This part concerns LiAlO2 (R-3m). Using rigid-ion Morse calculations in LAMMPS, I search for the biaxial strain in the (11-20) plane at which its volume per atom is 8.00 Å³, give or take 0.01 Å³. My runs are restricted to -0.5, 0, +0.5 and +1 %.

At 0 % I get 7.94 Å³.

The value so far was too low. Since stretching a crystal usually gives it more volume, I moved to +1 %, on the side this points to, and obtained 8.06 Å³.

A straight line through the last two runs reaches the target at about +0.50 %. The nearest available setting is +0.5 %, which gives 8.00 Å³.

That is close enough to the target of 8.00 Å³, and the search ends here.